Search over strain along [11-20] under uniaxial stress for a prescribed volume per atom of HfMoP2 (P-3m1)

To identify the strain along [11-20] under uniaxial stress giving a volume per atom of 16.14 Å³ (tolerance 0.02 Å³) for HfMoP2 (P-3m1), we performed PET-OMat-S calculations in UPET 0.3.1 at several settings. Runs are available at 0, +1.2, +2.4 and +3.6 % and at no other settings.

A calculation at +2.4 % gives a value of 16.33 Å³. Because stretching a crystal usually gives it more volume, a result that is too high points towards +1.2 %. The calculation at that setting gives 16.23 Å³. From the last two runs, a linear estimate puts the target at approximately +0.1 %. At 0 %, the closest available setting, the value is 16.13 Å³. This lies within the tolerance, and the search ends here.